Finding the share of O replaced by N at which YTaO4 (P2/c) reaches a target lattice parameter c

For YTaO4 (P2/c), the aim is to find the share of O replaced by N at which the lattice parameter c comes to 5.3520 Å, within 0.0010 Å, using PBE calculations in the unnamed plane-wave code. Only the settings 0, 3.12, 6.25 and 12.5 % were available for the runs.

A first run is made at 0 % and gives 5.3328 Å. Because the opening run already used the outermost setting and came out too low, the search could move in one direction only. The next run used 6.25 %, with the result 5.3429 Å. A straight line through the last two runs reaches the target at about 11.9 %. The nearest available setting is 12.5 %, and it gives 5.3524 Å. Since this result is close enough to the target of 5.3520 Å, the search ends.

Gathered here, in order of execution, are all the runs discussed in the preceding paragraphs.

| share replaced (%) | c (Å) |
|---|---|
| 0 | 5.3328 |
| 6.25 | 5.3429 |
| 12.5 | 5.3524 |